**Which of the crystals of space group P3_221 has the minimum direct gap we need**

The question was which of 9 crystals of space group P3_221 has a minimum direct gap of 6.863 eV, to within 0.200 eV. I calculated the minimum direct gap for one candidate at a time with r2SCAN in GPAW.

We already have the mean atomic mass for all of them, as listed here.

```
candidate  mean atomic mass (u)
TiO2                      26.62
HgS                      116.33
CdSe                      95.69
S                         32.06
HgSe                     139.78
CO2                       14.67
SnO2                      50.24
GeO2                      34.88
SiO2                      20.03
```

For crystals of space group P3_221, previous results suggest that where the mean atomic mass is higher, the minimum direct gap is mostly smaller. I let that guide the search.

For CO2, the first candidate, the minimum direct gap came out as 7.188 eV. Too high, so I moved to a crystal with a higher mean atomic mass, namely SiO2 (20.03 u), which gave 6.872 eV. This crystal fits the target, so no further candidates needed checking.